Screening crystals of three elements by maximum zone-centre phonon frequency without LO shift

The aim is to find which of 12 crystals of three elements has a maximum zone-centre phonon frequency without LO shift of 374 cm⁻¹ to within 20 cm⁻¹. Candidates are taken one at a time and calculated with optB88-vdW in SIESTA.

Earlier calculations provide the mean nearest-neighbour distance of every candidate, as summarized in the following table.

```
candidate     structure  mean nearest-neighbour distance (Å)
RbKAu2          Heusler                               3.4144
HgPbS2             P3m1                               2.6746
NaSrP      half-Heusler                               3.0415
NaSrSb     half-Heusler                               3.2898
Mg2OsH6           Fm-3m                               1.8480
BaClF            P4/nmm                               2.8499
NbSiC2           P6_3mc                               1.9788
GaCuSe2           I-42d                               2.4645
Cd2AsI              R3m                               2.6911
NiIr2Si6         I4/mmm                               2.4400
Na2CuCl3          P-3m1                               2.7041
PtSnS4             P2/m                               2.4671
```

In crystals of three elements, as earlier results show, the maximum zone-centre phonon frequency without LO shift mostly decreases as the mean nearest-neighbour distance becomes larger. This served as our guide in the search.

For NbSiC2, the first candidate, the calculated maximum zone-centre phonon frequency without LO shift is 697 cm⁻¹. Since the value is too high, the next choice is NiIr2Si6, with a larger mean nearest-neighbour distance of 2.4400 Å. Its result is 385 cm⁻¹. Since this crystal meets the target, we stop here.